Target: a maximum zone-centre phonon frequency without LO shift of 966.23 cm⁻¹ ± 0.80 cm⁻¹ for ZnO2 (Pa-3). Setting varied: biaxial strain in the (001) plane. Method: HSE06 in the unnamed plane-wave code. Runs are available only at 0, +1, +2 and +3 %.

The search starts at 0 %, where the value is 972.32 cm⁻¹. With the first run at an end of the range and its result too high, the remaining candidates lie on one side. +2 % is run next and gives 960.93 cm⁻¹. The last two results, joined by a straight line, point to about +1.1 %. We run the nearest available setting, +1 %, and obtain 966.40 cm⁻¹. The result matches the target of 966.23 cm⁻¹ within the tolerance, so the search stops after three runs.